For HfB2 (P6/mmm), where does the bulk modulus hit 266.4 GPa, to within 1.0 GPa, as we vary the share of Hf replaced by V? We find out with PBEsol in VASP 6.6.1. Now, runs can be done at 0, 33.3, 66.7 and 100 %, but not at any other setting.

We start at 100 %, which gives 299.7 GPa. The first run lay at the limit of the available settings, and its value is too high. Of the settings left, 66.7 % is taken next. The result is 278.7 GPa. From the last two runs, a straight line suggests about 47 %. So 33.3 % is next, being the nearest we have, and it comes out at 269.1 GPa.

Since the last step went the right way without reaching the target, 0 % is next, and it gives 266.0 GPa. So we have hit the target of 266.4 GPa within the tolerance, and it took four runs in total. Interpolated between the runs, the setting for exactly 266.4 GPa would be about 4.3 %.

Below, the runs we just went through are gathered into a single table, kept in the order they were done.

| share replaced (%) | bulk modulus (GPa) |
|---|---|
| 100 | 299.7 |
| 66.7 | 278.7 |
| 33.3 | 269.1 |
| 0 | 266.0 |